# Search over biaxial strain in its plane for a target band gap in WMoS4 (single layer)

This search fixes the biaxial strain in its plane for which WMoS4 (single layer) reaches a band gap of 1.628 eV, give or take 0.020 eV. Calculations: r2SCAN, VASP 6.6.1. We can run the calculations only at -1, -0.5, 0, +0.5 and +1 %.

At 0 % the calculation returns 1.762 eV.

Too high so far, and the direction is unclear from a single run. We add a run at +1 %: 1.518 eV.

A straight line through the last two runs reaches the target at about +0.55 %. The nearest available setting is +0.5 %, and it gives 1.638 eV.

This meets the target of 1.628 eV, so no further runs are needed.